Calculations with SevenNet-l3i5 in SevenNet determine the thickness of a film with (10-10) faces at which the mean nearest-neighbour distance of Ru (hcp) comes to 2.6599 Å, within 0.0006 Å. Runs are available only at 7, 9.3, 11.6 and 14 Å.

The search starts at 9.3 Å, which gives 2.6635 Å. The value is above the target. To find the direction, a second run is made at 11.6 Å, giving 2.6616 Å. The change was in the right direction but too small. Going further, to 14 Å, gives 2.6600 Å. The value is close enough to the target, so no further run is needed. The search took three runs.